PdPtGe (Pm): reaching a target volume per atom by varying the biaxial strain in the (010) plane

The volume per atom of PdPtGe (Pm) depends on the biaxial strain in the (010) plane. Which biaxial strain in the (010) plane gives 14.907 Å³, within 0.005 Å³? PET-OMAD-S calculations in UPET are used to find out. Runs are available only at -1.6, -0.8, 0, +0.8 and +1.6 %.

The search starts at −0.8 %. The result is 14.890 Å³.
The value is too low, and stretching a crystal usually gives it more volume. So 0 % comes next. It gives 14.910 Å³.
That is close enough to 14.907 Å³. Search done after two runs.